# Search over share of Hg replaced by Zn for a target density of HgS (zinc blende)

It is to be determined at which share of Hg replaced by Zn the density of HgS (zinc blende) is 6.1 g/cm³, with a tolerance of 0.2 g/cm³. PBEsol calculations in VASP are used for this. Runs are possible at 0, 25, 50, 75 and 100 % and at no other settings.

A first run was made at 0 %, giving 7.6 g/cm³. The first run was made at an end of the available range, and the value obtained was too high. Only settings on one side therefore remain, and 25 % is used next. A value of 6.9 g/cm³ is obtained. Drawing a straight line through the last two results gives about 54 % for the target. At 50 %, the nearest setting available, 6.2 g/cm³ was found. As the target is reached within the tolerance, the search is stopped. Three runs were made in all.